Which of 11 crystals that contain gallium has a minimum direct gap of 0.24 eV, within 0.05 eV? The minimum direct gap is calculated with LDA (VWN) in FLEUR, one candidate at a time. All calculations start from structures that had been relaxed with r2SCAN. The mean atomic mass of each candidate is already known and is listed below.

| candidate | structure | mean atomic mass (u) |
|---|---|---|
| InGaZnO4 | R3m | 44.8 |
| Y6ScGaN8 | R-3m | 47.5 |
| GaN | wurtzite | 41.9 |
| Ga3As2P | Cc | 65.0 |
| GaBP2 | P3m1 | 35.6 |
| GaAgO2 | R-3m | 52.4 |
| GaInP2 | P-4m2 | 61.6 |
| GaBAs2 | P-4m2 | 57.6 |
| GaInAg2S4 | I-42m | 66.1 |
| NbGaF6 | R-3 | 34.6 |
| GaS | Pnnm | 50.9 |

Guide for the search: in earlier results for crystals that contain gallium, a higher mean atomic mass mostly came with a smaller minimum direct gap. The first candidate is NbGaF6, with a minimum direct gap of 3.43 eV. This is too high, so the next candidate has a higher mean atomic mass: GaInAg2S4, at 66.1 u. It gives 0.25 eV. The match is within the tolerance, so the search over crystals is complete.